Calculations with PBEsol, performed in the unnamed code for one candidate at a time, are used to find which of 9 crystals that contain bismuth has an elastic constant C44 of 37.67 GPa to within 2.00 GPa.

The volume per atom of each candidate is known from earlier calculations and is listed below.

| candidate | structure | volume per atom (Å³) |
|---|---|---|
| SrVBi2 | I4/mmm | 28.956 |
| LaBi2ClO4 | P4/mmm | 17.422 |
| AlBiO3 | R3c | 11.011 |
| MgCuBi | half-Heusler | 21.193 |
| LaScFeBiO6 | R3 | 12.755 |
| Ba8Bi4H2O | I4/mmm | 33.925 |
| Ti3Nb3Bi2 | R32 | 18.338 |
| ScFeBi2O6 | R3 | 12.923 |
| Nb3Bi | Pm-3n | 18.708 |

In earlier results for crystals that contain bismuth, the crystals with a larger volume per atom mostly have a lower elastic constant C44. The search makes use of this. Starting with Nb3Bi, one obtains an elastic constant C44 of 58.83 GPa. Since the result is too high, the search moves to a larger volume per atom. The candidate SrVBi2, whose volume per atom is 28.956 Å³, gives 24.33 GPa. Since the result is too low, the search moves to a smaller volume per atom. The candidate MgCuBi, whose volume per atom is 21.193 Å³, gives 37.33 GPa. This result matches the target within the tolerance, so the crystal is the one being looked for. The search required three runs.